# A search over biaxial strain in its plane for a chosen mean nearest-neighbour distance of ZnIn2S4 (single layer)

This search concerned the biaxial strain in its plane needed for ZnIn2S4 (single layer) to reach a mean nearest-neighbour distance of 2.436 Å, within 0.003 Å. The mean nearest-neighbour distance was calculated with PET-MAD-S 1.6, using UPET 0.3.1. Only the settings -2.4, -1.2, 0, +1.2 and +2.4 % were available for the runs.

The first value obtained, at 0 %, was 2.406 Å. The result up to this point had been too low. As stretching a crystal usually moves its atoms apart, +1.2 % lay on the side that should correct this, and it gave 2.420 Å. A straight line through the last two runs reached the target at about +2.6 %. The nearest available setting was +2.4 %, which gave 2.434 Å. That value was close enough to 2.436 Å, and no further runs were made. In total the search took three runs.